We calculate the shear modulus of 10 crystals of space group Pmm2 with PET-MAD-S 1.6 in UPET, one candidate at a time, until one comes within 3.0 GPa of 29.7 GPa. Each candidate's volume per atom is known from previous calculations and is listed below.

```
candidate    volume per atom (Å³)
Sn5C3                      19.551
Pb5C3                      23.286
ZnGeSbP                    24.001
Mg3BiAs                    27.115
Ge5C3                      14.107
TaNb3As2P2                 16.726
InAgAu2                    18.873
Ca2Li2AsP                  20.586
SrZr2PbS6                  25.806
Zn2Cd4Te5Se                31.809
```

In earlier results for crystals of space group Pmm2, the shear modulus was mostly lower where the volume per atom was larger. We use that to pick the next candidate. To begin, we calculate TaNb3As2P2 and obtain 96.2 GPa. We need to come down, so we try Mg3BiAs, whose volume per atom of 27.115 Å³ is larger. The calculation gives 24.6 GPa. The last two results, joined by a straight line, point to a volume per atom near 26.375 Å³. Running SrZr2PbS6, whose volume per atom of 25.806 Å³ is the nearest among those left, gives 19.0 GPa. This did not go as the rule of thumb suggested: SrZr2PbS6 took us further from the target, so there is more to it than the volume per atom. We need to go up, so we try Pb5C3, whose volume per atom of 23.286 Å³ is smaller. The calculation gives 19.0 GPa. The result is below the target. Next is Ca2Li2AsP, whose volume per atom is smaller at 20.586 Å³, and it comes out at 30.7 GPa. This is the crystal we were looking for, and the search ends here.